Finding the biaxial strain in the (0001) plane that gives PtSnS4 (P-3m1) a chosen band gap

The question is at which biaxial strain in the (0001) plane the band gap of PtSnS4 (P-3m1) reaches 0.281 eV. A tolerance of 0.020 eV is allowed. Calculations with LDA in Elk 10.4.9 answer it. The structures used here come from a relaxation with PBE+D3(BJ). The available settings are -1, 0, +1 and +2 %. No others can be used.

We start at 0 %. The result is 0.433 eV. The value is too high. With one run, the direction is unclear. We add a run at +1 %, with result 0.323 eV. This moved toward the target but did not reach it. The next setting is +2 %, beyond the last. It yields 0.217 eV. The target 0.281 eV lies between the results for +1 % and +2 %. No setting exists between these two. Neither result is within the tolerance. The best available is +1 %, giving 0.323 eV. A line through both results meets the target at roughly +1.4 %.